### Picking a crystal by its volume per atom from crystals that contain zinc

In this exercise I search 14 crystals that contain zinc for a volume per atom of 10.355 Å³, within 0.600 Å³, calculating one candidate at a time with PBE in Quantum ESPRESSO 7.5. The mean atomic mass is known for all candidates. The table below shows it.

| candidate | structure | mean atomic mass (u) |
|---|---|---|
| La2TiZnO6 | R-3 | 48.7 |
| Zn2AlCu3 | P4/mmm | 58.1 |
| Zn4CdS5 | I-4m2 | 53.4 |
| ZnHgF4 | I4_1/amd | 57.0 |
| ZnCdSeS | R3m | 72.2 |
| ZnCr2O4 | spinel | 33.3 |
| Zn2AlGaIn2O8 | R3m | 41.8 |
| ZnSiAs2 | I-42d | 60.8 |
| Zn2SiGeP4 | I-4 | 44.4 |
| ZnCrAlFe | P4mm | 50.1 |
| Zn4Sb2S | P4/mmm | 76.7 |
| ZnCdTeSe | Pmm2 | 96.1 |
| Zn2GaSi | Heusler | 57.1 |
| MgZnBr4 | Cmmm | 68.2 |

I choose the candidates using a trend from earlier results: among crystals that contain zinc, the volume per atom is mostly larger where the mean atomic mass is higher.

I begin the search with Zn2GaSi and obtain 16.774 Å³. Since the value is too high, I move to Zn2AlGaIn2O8, whose mean atomic mass is lower at 41.8 u. The result is 11.844 Å³. A straight line through the last two results puts the target at a mean atomic mass of about 37.2 u. Of the candidates left, ZnCr2O4 comes nearest (33.3 u), and it gives 10.645 Å³. With this result I have found the crystal I was looking for.